The uniaxial stress of In4B4Sb5As3 (Pmm2) depends on the strain along [100] under uniaxial stress, and r2SCAN runs in VASP are used to find where it reaches -0.506 GPa, within 0.100 GPa. Only the settings -1.5, -0.75, +0.75 and +1.5 % are supported for runs.

The first run, at -1.5 %, gives -1.032 GPa. The result is too low, and because more stretching needs more tensile stress, the search moves to +0.75 %. This run gives 0.559 GPa. The linear estimate from the last two runs is about -0.76 %. The run at -0.75 %, the closest available setting, gives -0.509 GPa. The result matches the target -0.506 GPa within the tolerance, so no further runs are needed.

The following table records every run in the sequence in which it was carried out.

```json
[
  {"strain (%)": -1.5, "uniaxial stress (GPa)": -1.032},
  {"strain (%)": 0.75, "uniaxial stress (GPa)": 0.559},
  {"strain (%)": -0.75, "uniaxial stress (GPa)": -0.509}
]
```